This record covers a search among 12 films with (11-20) faces for an ionisation energy of 5.4 eV within 0.1 eV. The ionisation energy of each candidate was calculated individually, using vdW-DF2 in SIESTA. Before these calculations, all structures were relaxed with PBEsol. The table below records the band gap of each candidate, as obtained in earlier calculations.

| candidate | crystal structure | film | band gap (eV) |
|---|---|---|---|
| GaInSbAs(11-20) | R3m | 8.6 Å | 0.79 |
| AlIn4Sb5(11-20) | R3m | 9.1 Å | 0.79 |
| CsNiCl3(11-20) | P6_3/mmc | 10.6 Å | 0.50 |
| GaInN2(11-20) | P3m1 | 8.4 Å | 0.73 |
| ZnCd2HgO4(11-20) | P3m1 | 6.9 Å | 0.81 |
| Mn2SeS(11-20) | P3m1 | 4.0 Å | 0.19 |
| CsKBr2(11-20) | P-3m1 | 9.4 Å | 4.00 |
| Sc3C2F(11-20) | P-3m1 | 5.0 Å | 0.21 |
| AlGaInN3(11-20) | P3m1 | 4.9 Å | 0.77 |
| Al3SbAs2(11-20) | P3m1 | 10.3 Å | 0.81 |
| Al2Ga2InP5(11-20) | R3m | 3.9 Å | 2.08 |
| InGaZnO4(11-20) | R3m | 6.6 Å | 1.65 |

The choice was guided by earlier results for films with (11-20) faces, among which a larger band gap mostly went with a higher ionisation energy. The initial candidate, Sc3C2F(11-20), yielded an ionisation energy of 3.1 eV. To bring the value up, a larger band gap was needed. Al2Ga2InP5(11-20), at 2.08 eV, was calculated and returned 5.8 eV. By linear estimate, the target corresponded to a band gap of about 1.80 eV. InGaZnO4(11-20) was the closest remaining match at 1.65 eV and gave 6.6 eV. The result for InGaZnO4(11-20) moved away from the target, contrary to the rule of thumb, so the band gap was not all that counted. The search continued. To bring the value down, a smaller band gap was needed. CsNiCl3(11-20), at 0.50 eV, was calculated and returned 5.3 eV. The result met the target of 5.4 eV within the tolerance, so this was the crystal being sought.